**Minimum direct gap of ZnO (single layer) as a function of biaxial strain in its plane**

The task is to find the biaxial strain in its plane at which the minimum direct gap of ZnO (single layer) reaches 3.407 eV, within 0.030 eV. r2SCAN calculations in VASP provide the answer. The available runs cover 0, +0.75, +1.5 and +3 % and no settings in between.

The search begins at 0 %, which gives 3.922 eV.

The search opens at the extreme end of the range, and the result there is too high. That leaves settings on one side only. We run +1.5 % next and obtain 3.663 eV.

A straight line through the last two runs reaches the target at about +2.98 %. The nearest available setting is +3 %, which gives 3.406 eV.

This is close enough to 3.407 eV to meet the tolerance, so no further runs follow.